The biaxial strain in the (10-10) plane at which the mean nearest-neighbour distance of Si (P6_3/mmc) attains 2.371 Å, within 0.002 Å, was located by means of PBE calculations in GPAW. Runs are available at -3, -1.5, 0, +1.5 and +3 % and at no other settings.

An initial calculation at 0 % returned 2.366 Å.
The next setting, +1.5 %, was selected on physical grounds: the value so far was too low, and stretching a crystal usually moves its atoms apart. This run gave 2.371 Å.
With this value inside the tolerance, the search was concluded.